For MgPbTeSe (P3m1), the question was which pressure would bring the volume per atom to 33.4 Å³, within 0.2 Å³. Runs with LDA in CP2K were made to settle it. Runs could be carried out only at 0, 1.5, 3 and 4.5 GPa, so the search was restricted to these settings.

We began at 4.5 GPa and obtained 29.8 Å³. At this stage the value was too low. It is known that pressure lowers the volume per atom. The search therefore continued with 1.5 GPa, and the result was 31.9 Å³. A straight line through the last two runs reached the target at about -0.6 GPa. The nearest available setting was 0 GPa, which gave 33.3 Å³. The value was within the tolerance of the target, which ended the search.